The target is a mean nearest-neighbour distance of 1.737 Å for SiO2 (rutile), within 0.001 Å. To find the thickness of a film with (100) faces that gives it, runs with PBEsol in VASP 6.6.1 were made. For this search, the permitted settings are 6.3, 8.4, 10.5 and 12.6 Å and no others.

At 10.5 Å, the first run gives 1.743 Å.

The result exceeds the target. To find which way to move, a second run is made at 8.4 Å, with 1.737 Å. The target of 1.737 Å is met within the tolerance, and no further runs are needed.